We search 12 crystals of space group P3m1 for an entropy at 298 K of 36.82 J/(K·mol of atoms), with a tolerance of 0.50 J/(K·mol of atoms), calculating one candidate at a time with PET-OMAD-S in UPET.

Earlier calculations give the volume per atom of each candidate, as listed in the table below.

| candidate | volume per atom (Å³) |
|---|---|
| GaAlSb2 | 28.8 |
| GaAlAs2 | 22.8 |
| GaInSb2 | 31.5 |
| GaAlP2 | 20.3 |
| Al2SbP | 24.5 |
| In3AsP2 | 26.3 |
| Al2GaSb3 | 28.9 |
| AlNiCu | 12.1 |
| Ga2SbAs | 25.6 |
| Si3Ge | 20.6 |
| MgZnSeS | 22.5 |
| Ga2SbP | 24.1 |

Earlier results for crystals of space group P3m1 show that those with a larger volume per atom mostly have a higher entropy at 298 K, and we use this to guide the choice. First, AlNiCu is calculated, giving an entropy at 298 K of 28.71 J/(K·mol of atoms). To bring the value up, we pick a crystal with a larger volume per atom: GaAlP2, at 20.3 Å³. This gives 24.63 J/(K·mol of atoms). The result for GaAlP2 moved away from the target, against the rule of thumb, so the volume per atom is not all that matters. The search continues. Since the value is too low, we try GaInSb2, whose volume per atom is larger at 31.5 Å³. The result is 42.60 J/(K·mol of atoms). A linear estimate from the last two results suggests a volume per atom of about 27.9 Å³. Among those left, GaAlSb2 is nearest, with 28.8 Å³. Its result is 36.70 J/(K·mol of atoms). That matches the target of 36.82 J/(K·mol of atoms) within the tolerance, and the search is complete after four runs.